## Adjusting the pressure to set the minimum direct gap of Al7GaN8 (Cm)

The question was at which pressure the minimum direct gap of Al7GaN8 (Cm) would reach 3.95 eV, within 0.01 eV. Calculations with PBEsol in VASP were used to answer it. Only the settings 0, 2.5, 5 and 7.5 GPa were open to calculation.

The first run, at 7.5 GPa, gave 4.04 eV. The first run used the extreme setting at one end of the available range, and its value was already too high. Only settings on one side of it could therefore bring the value down, and the next run used 2.5 GPa, which gave 3.86 eV. A straight line through the two most recent runs met the target at roughly 5.0 GPa. Since 5 GPa was the nearest available setting, it was taken next. It gave 3.95 eV. The result was therefore close enough to the target of 3.95 eV, and no further runs were made.

The following table gathers all the runs in the order in which they were made.

\begin{tabular}{lr}
\hline
pressure (GPa) & minimum direct gap (eV) \\
\hline
7.5 & 4.04 \\
2.5 & 3.86 \\
5 & 3.95 \\
\hline
\end{tabular}